For YScGaN3 (P3m1), the biaxial strain in the (0001) plane is sought at which the mean nearest-neighbour distance comes to 2.2489 Å, with a tolerance of 0.0020 Å. Each run uses SevenNet-l3i5 as implemented in SevenNet. The available runs are restricted to the settings -3.6, -2.4, -1.2 and 0 %.

The first run, at 0 %, gives 2.2622 Å. The last value was too high. Because stretching a crystal usually moves its atoms apart, the search continued at -1.2 %, where the value is 2.2475 Å.

The value is within the tolerance of the target, so the search stops here, after two runs in total. From interpolation between the runs, exactly 2.2489 Å corresponds to a setting of about -1.09 %.